I wanted the pressure at which Al2Cu5Pt (R-3m) has a density of 9.472 g/cm³, to within 0.020 g/cm³. To find it, I ran r2SCAN in VASP. The only settings available for runs are 0, 2, 4 and 6 GPa.

At 0 GPa the result is 9.352 g/cm³. The result so far is too low. Since pressure raises the density, I moved to 2 GPa, which gives 9.461 g/cm³. This meets the target of 9.472 g/cm³ within the tolerance, and I stopped after two runs.